# Finding the biaxial strain in the (001) plane that gives Ni3PtSi4 (Pmc2_1) a chosen in-plane stress

For Ni3PtSi4 (Pmc2_1), we look for the biaxial strain in the (001) plane at which the in-plane stress equals −3.5 GPa within 0.6 GPa. Each run uses PET-MAD-S 1.6 in UPET 0.3.1. The calculations cover only the settings -3, -1.5, +1.5 and +3 %.

We start the search at +3 %, which gives 5.7 GPa. The value so far is too high. Since more stretching needs more tensile stress, the next run moves to +1.5 %, which gives 3.1 GPa. Drawing a straight line through the last two results, we expect the target at about −2.3 %. The nearest setting we can use is −3 %, which yields −7.1 GPa. A straight line through the last two runs reaches the target at about −1.4 %. The nearest available setting is −1.5 %, and it gives −3.4 GPa. This lies within the tolerance, and the search ends after four runs.